Among 8 crystals that contain bismuth, I looked for one with a band gap of 0.290 eV within 0.050 eV, calculating the band gap with PBE in CP2K for one candidate at a time. All calculations start from structures that I relaxed previously with r2SCAN+rVV10. For all candidates the mean atomic mass is available beforehand. I list it in the following table.

```
candidate,structure,mean atomic mass (u)
Bi4Sb2Te8S,C2/m,142
GeBiSb3S7,P3m1,73
TaPb2BiO6,Pmm2,90
TaSn2BiO6,Pmm2,72
SnBiSbTe4,C2/m,137
Ca2TaBiO6,Pmm2,57
GeBiSb3Se7,P3m1,100
Sr2TaBiO6,Pmm2,66
```

For crystals that contain bismuth, previous results indicate that the band gap is mostly smaller when the mean atomic mass is higher. This guided my selection. I started the search with Ca2TaBiO6, whose band gap came out as 1.432 eV. The value exceeds the target. I therefore chose a candidate with a higher mean atomic mass, namely GeBiSb3Se7 (100 u), and obtained 0.150 eV. Drawing a straight line through the two most recent points, I expect the target at a mean atomic mass of roughly 95 u. I therefore calculated TaPb2BiO6, whose mean atomic mass of 90 u is the closest left, and obtained 1.264 eV. The search did not yield a crystal with the target value of 0.290 eV. From the trend in my results and the rule I followed, the mean atomic mass of such a crystal should lie between 90 u and 100 u, but no candidate that I have not yet computed falls there. The closest was GeBiSb3Se7, with 0.150 eV.